Finding a crystal with a target substitution energy among zinc-doped crystals

Our question is which of 12 zinc-doped crystals has a substitution energy of 1.83 eV, allowing a tolerance of 0.20 eV. We calculate the substitution energy with r2SCAN+rVV10 in the unnamed plane-wave code, one candidate after another. Earlier calculations have already provided the distance to the site's neighbours for every candidate, as shown in the table below.

```json
[
  {"candidate": "AlAgO2", "crystal structure": "Pna2_1", "defect": "Zn-doped, cell of 32 atoms", "mean distance to neighbours (Å)": 1.94},
  {"candidate": "ThAl2", "crystal structure": "cubic Laves", "defect": "Zn-doped, cell of 24 atoms", "mean distance to neighbours (Å)": 2.81},
  {"candidate": "AlGa8Ni6", "crystal structure": "R-3", "defect": "Zn-doped, cell of 30 atoms", "mean distance to neighbours (Å)": 2.43},
  {"candidate": "Ba2In2O5", "crystal structure": "Ima2", "defect": "Zn-doped, cell of 36 atoms", "mean distance to neighbours (Å)": 2.16},
  {"candidate": "SrCuAs", "crystal structure": "P6_3/mmc", "defect": "Zn-doped, cell of 24 atoms", "mean distance to neighbours (Å)": 2.46},
  {"candidate": "TaAl5Rh4", "crystal structure": "P4/mmm", "defect": "Zn-doped, cell of 40 atoms", "mean distance to neighbours (Å)": 2.58},
  {"candidate": "BiSb5Te6Se3", "crystal structure": "Cm", "defect": "Zn-doped, cell of 30 atoms", "mean distance to neighbours (Å)": 2.93},
  {"candidate": "SrYCuSe3", "crystal structure": "Cmcm", "defect": "Zn-doped, cell of 36 atoms", "mean distance to neighbours (Å)": 2.45},
  {"candidate": "CaLiSn", "crystal structure": "P-6m2", "defect": "Zn-doped, cell of 36 atoms", "mean distance to neighbours (Å)": 2.77},
  {"candidate": "BN", "crystal structure": "zinc blende", "defect": "Zn-doped, cell of 54 atoms", "mean distance to neighbours (Å)": 1.81},
  {"candidate": "NiCu", "crystal structure": "P4/mmm", "defect": "Zn-doped, cell of 32 atoms", "mean distance to neighbours (Å)": 2.49},
  {"candidate": "NiCuPd4Sn2", "crystal structure": "Pmmm", "defect": "Zn-doped, cell of 32 atoms", "mean distance to neighbours (Å)": 2.75}
]
```

For zinc-doped crystals, earlier results suggest that a larger distance to the site's neighbours usually goes together with a lower substitution energy. This gives us a useful hint about which candidate to try next.

1. A first calculation for Zn-doped NiCu gives -0.67 eV.
2. That falls short of the target, so we move to a smaller distance to the site's neighbours and calculate Zn-doped Ba2In2O5 (2.16 Å). The result is 2.28 eV.
3. This is too high, so we next try a crystal with a larger distance to the site's neighbours: Zn-doped AlGa8Ni6, whose distance to the site's neighbours is 2.43 Å. It gives 0.39 eV.

At this point the search has come to an end without a match. Judging from the results so far and the rule that guided the search, the crystal we are looking for should have a distance to the site's neighbours between 2.16 Å and 2.43 Å. However, none of the candidates we have not yet tried falls in that range, so there is nothing left to test. The closest result we obtained was that of Zn-doped Ba2In2O5, at 2.28 eV, after three runs in total.